# Finding the thickness of a film with (001) faces at which CoIrSi2 (P2_1) reaches a target work function

To find the thickness of a film with (001) faces that brings the work function of CoIrSi2 (P2_1) to 4.643 eV (tolerance 0.005 eV), we ran a series of PBE calculations in the unnamed plane-wave code. Within this study, runs can be made at 4.6, 9.2, 13.9 and 18.5 Å and at no other setting.

Starting from 4.6 Å, we obtain 4.698 eV.

9.2 Å was tried next, because the first run, made at the end of the range of settings, gave a value that was too high and left candidates on one side only. It gave 4.642 eV. No further settings were tried, as this value falls within the tolerance. The search thus required two runs.